The goal here is to find, among 9 crystals of space group Pm that contain phosphorus, a crystal with a bulk modulus of 54.67 GPa, within 0.50 GPa. Each candidate is calculated separately with PET-MAD-S 1.6 in UPET.

The table below collects the mean nearest-neighbour distance of the candidates, taken from earlier calculations.

```
candidate       mean nearest-neighbour distance (Å)
Ga5Sb2AsP2                                     2.46
NaLaZn2Cd2P4                                   2.60
Ga4Sb2AsP                                      2.46
In8Sb3P5                                       2.60
Al3Ga3Sb2As2P2                                 2.44
Y2GaBP4                                        2.28
In4SbAs2P                                      2.63
Ga4SbAs2P                                      2.44
Al5InAs5P                                      2.45
```

The choice of candidate is guided by earlier results for crystals of space group Pm that contain phosphorus, in which a larger mean nearest-neighbour distance mostly came with a lower bulk modulus. We begin with Ga4Sb2AsP. Its bulk modulus comes out as 58.24 GPa. Since the result is above the target, we look for a larger mean nearest-neighbour distance. NaLaZn2Cd2P4, at 2.60 Å, gives 58.64 GPa. Against the rule of thumb, NaLaZn2Cd2P4 took us further from the target. The mean nearest-neighbour distance is clearly not the only factor, so the search continues. Since the result is above the target, we look for a larger mean nearest-neighbour distance. In4SbAs2P, at 2.63 Å, gives 54.20 GPa. That is close enough to 54.67 GPa, and the search among the crystals is complete.